Finding a suitable Debye temperature among crystals of space group P4/mmm

The task was to find which of 13 crystals of space group P4/mmm had a Debye temperature of 461 K, within 10 K. The Debye temperature was calculated with PBE in SIESTA for one candidate at a time. For each candidate, the volume per atom was known from earlier calculations. The values were as follows.

| candidate | volume per atom (Å³) |
|---|---|
| TiAl6W | 15.5 |
| KNaH2 | 19.1 |
| Mg2AsH | 16.9 |
| Hf2CN | 12.2 |
| K2AlF5 | 16.7 |
| ScInN2 | 12.5 |
| Li2IBr | 24.2 |
| SrZnO2 | 14.4 |
| ScZrRu6C2 | 13.7 |
| Pb2SeS | 29.2 |
| LiHgO | 13.6 |
| Mg4GeSn | 24.4 |
| La2MgZn | 28.7 |

The choice was guided by earlier results for crystals of space group P4/mmm, in which a larger volume per atom was mostly found together with a lower Debye temperature.

The first calculation was for Mg4GeSn, and the result was 351 K. The value was too low. The next candidate therefore had a smaller volume per atom: KNaH2, with 19.1 Å³, which gave 379 K. This was too low, so a crystal with a smaller volume per atom was chosen next: TiAl6W, whose volume per atom was 15.5 Å³. It gave 551 K. The last two results, joined by a straight line, pointed to a volume per atom of about 17.4 Å³. The next candidate was therefore Mg2AsH, with 16.9 Å³, and it gave 458 K. This identified the crystal that had been sought, so no more candidates were checked.